Using LDA in VASP, the electron affinity is calculated candidate by candidate until one of the 8 films with (11-20) faces that contain nitrogen comes within 0.050 eV of 5.064 eV. Before these calculations, the crystal structures had been relaxed with r2SCAN. Listed below is the band gap of the candidates, as found in earlier calculations.

| candidate | crystal structure | film | band gap (eV) |
|---|---|---|---|
| B2PN(11-20) | R3m | 7.2 Å | 0.2 |
| Ga2PN(11-20) | R3m | 3.5 Å | 2.3 |
| MgSiN2(11-20) | R-3m | 8.5 Å | 2.4 |
| SrZn2N2(11-20) | P-3m1 | 7.1 Å | 0.3 |
| Al2In2P3N(11-20) | P3m1 | 9.6 Å | 0.7 |
| In3AsPN(11-20) | P3m1 | 7.9 Å | 0.6 |
| Al3GaP2N2(11-20) | P3m1 | 8.7 Å | 0.9 |
| MgZn2N2(11-20) | P-3m1 | 6.6 Å | 0.7 |

Among films with (11-20) faces that contain nitrogen, a larger band gap has mostly gone with a smaller electron affinity in earlier results, and the search uses this as a guide.

For MgZn2N2(11-20), the first candidate, the result is 4.035 eV. The result falls short of the target. Moving to a smaller band gap, the next candidate is B2PN(11-20) (0.2 eV), which gives 5.088 eV. With this result, the search has found its crystal.